Goal: find the biaxial strain in the (001) plane at which the in-plane stress of Si2SnO6 (C222) equals -0.963 GPa to within 0.200 GPa. Method: PBEsol calculations in VASP 6.6.1. Runs can be done at -2.4, -1.2, +1.2 and +2.4 %, and at no other setting.

We start at +1.2 %. The result is 1.080 GPa.

The next run uses -1.2 % and gives -1.063 GPa. This choice follows from two facts: the value so far is too high, and more stretching needs more tensile stress.

No further runs are needed, because this value is within the tolerance. In total, the search took two runs.

Interpolated between the runs, the setting that gives exactly -0.963 GPa is about -1.09 %.